I wanted the biaxial strain in the (100) plane at which W3MoSe5S3 (Cm) has a volume per atom of 17.805 Å³, to within 0.050 Å³. To find it, I ran GFN1-xTB in tblite 0.8.0. Runs are possible at -1.6, -0.8, 0, +0.8 and +1.6 % and at no other settings.

The first run, at 0 %, gives 18.287 Å³.
The result so far is too high. Since stretching a crystal usually gives it more volume, I moved to −0.8 %, which gives 18.039 Å³.
Drawing a straight line through the last two results puts the target near −1.55 %. So next is −1.6 %, giving 17.789 Å³.
That is within the tolerance, so the search ends here.